We determine, with PBE calculations in ABINIT, the biaxial strain in the (10-10) plane that brings the minimum direct gap of Sc2GaInO6 (R3) to 3.240 eV within 0.007 eV. Calculations are available only at -2.25, -1.5, -0.75 and 0 %.

A first calculation at 0 % gives 3.101 eV. Settings on only one side remain after the first run, at an extreme setting, returned a value that is too low. Running -0.75 % next gives 3.156 eV.

Moving further in the same direction, to -1.5 %, gives 3.204 eV. A straight line through the two latest runs meets the target at roughly -2.06 %. The next run is therefore at -2.25 %, the nearest available setting, giving 3.244 eV. The target value 3.240 eV is reached within the tolerance, which ends the search.